This part of the work searches over strain along [0001] under uniaxial stress for CaMg2Bi2 (P-3m1) until its maximum zone-centre phonon frequency without LO shift matches 235.4 cm⁻¹ to within 0.7 cm⁻¹, using r2SCAN calculations in VASP 6.6.1. Only -1.5, 0, +1.5 and +3 % are open to us as settings for the runs.

First up is the run at 0 %, which gives 240.1 cm⁻¹. Too high so far. To see which way the value moves, we ran a second point at +3 % and got 233.9 cm⁻¹. With the target somewhere between the runs at 0 % and +3 %, we picked +1.5 %, which lies between them. It comes out at 237.6 cm⁻¹. This search finds no suitable setting. The results for +1.5 % and +3 %, which are neighbours, enclose 235.4 cm⁻¹ without either falling inside the tolerance. +3 % gets closest, with 233.9 cm⁻¹, and a linear interpolation suggests about +2.4 % would be needed.